# Setting the lattice parameter a of Ge (diamond) by share of Ge replaced by Si

The aim is to find the share of Ge replaced by Si at which Ge (diamond) has a lattice parameter a of 5.5240 Å within 0.0100 Å, using PBEsol calculations in SIESTA. Runs are available only at 0, 12.5, 50, 75 and 100 %.

We begin at 12.5 % and obtain 5.6871 Å. The result is above the target. To learn the direction, a run at 50 % follows, which gives 5.5791 Å.

A linear estimate from the last two runs puts the target near 69 %. The closest setting available is 75 %, and it yields 5.5180 Å. The result matches the target of 5.5240 Å within the tolerance, so the search stops after three runs.